## The biaxial strain in the (0001) plane at which Al3AsPN (P3m1) attains a prescribed volume per atom

The biaxial strain in the (0001) plane is varied until the volume per atom of Al3AsPN (P3m1) lies within 0.040 Å³ of 17.832 Å³. The volume per atom is obtained with r2SCAN in VASP 6.6.1. Only the settings -1, 0, +1 and +2 % are available for calculation.

The first run, at 0 %, gives 17.563 Å³. The last result was too low. The relevant physical fact is that stretching a crystal usually gives it more volume. Accordingly, +2 % was chosen next. This run gave 18.107 Å³. From a straight line through the last two results, the target lies at about +1.0 %. The next run is at +1 % and gives 17.835 Å³. This result matches the target of 17.832 Å³ within the tolerance. The search ends here, after three runs.